Here is our question. Which of 10 crystals of space group Imm2 has a band gap of 0.96 eV, within 0.09 eV? We calculate the band gap for one candidate at a time, using HSE06 in the unnamed code. The structures used here were not relaxed with the same method. They were relaxed beforehand with PBE. We already know the mean atomic mass of each candidate. They are shown in the table below.

| candidate | mean atomic mass (u) |
|---|---|
| Sc3AlGaN5 | 30.16 |
| PtSnSe2S2 | 89.31 |
| YScInN3 | 48.45 |
| Sc2GeTe2S2 | 68.84 |
| In2Te3 | 122.49 |
| Ga3Sb2N | 77.78 |
| Si3Ge3N8 | 29.59 |
| Hf3Pb3N8 | 90.65 |
| YTiAl2O6 | 28.67 |
| Hf3Si3N8 | 52.27 |

Here is a useful pattern from earlier results. Among crystals of space group Imm2, the band gap is mostly smaller when the mean atomic mass is higher. This guides the search. Let us begin with YScInN3. Its band gap is 2.28 eV. The value lies above the target. The next candidate should have a higher mean atomic mass. PtSnSe2S2 has 89.31 u, and it gives 1.29 eV. The result is above what we want. We turn to Hf3Pb3N8, which has a higher mean atomic mass of 90.65 u. Its calculation gives 0.64 eV. This search ends without finding the wanted crystal. The results so far narrow the mean atomic mass down to a range. The search rule narrows it in the same way. That range runs from 89.31 u to 90.65 u. No untried candidate has a mean atomic mass inside it. The closest we came was Hf3Pb3N8, at 0.64 eV.